At which biaxial strain in the (001) plane does CuIr2 (I4/mcm) have a mean nearest-neighbour distance of 2.3864 Å? A deviation of up to 0.0004 Å is accepted. The search uses PET-OMAD-S calculations run in UPET 0.3.1. No runs can be made at settings other than -2, -1, 0, +1 and +2 %.

Run 1: 0 %. Result: 2.3884 Å. The last result was too high. It follows from physics that stretching a crystal usually moves its atoms apart. The search accordingly proceeds to -2 %. The run gives 2.3856 Å. By a straight line through the last two points, the target lies near -1.4 %. -1 % is the nearest setting available. It yields 2.3866 Å. The tolerance is met. The search concludes with three runs in total.